**Ge3SnO8 (Cmmm): finding the strain along [010] under uniaxial stress that gives the wanted uniaxial stress**

For Ge3SnO8 (Cmmm), which strain along [010] under uniaxial stress gives a uniaxial stress of 4.069 GPa? A result within 1.000 GPa counts. We find out with PBEsol in GPAW 26.7.0. Pick from -2.4, -1.2, +1.2 and +2.4 %. Those are the only settings we can run.

At -2.4 %, the first run gives -10.922 GPa.

The last value was too low. Since more stretching needs more tensile stress, the right move is toward +1.2 %. The result there is 4.682 GPa. This is close enough to the target of 4.069 GPa, and we stop after two runs.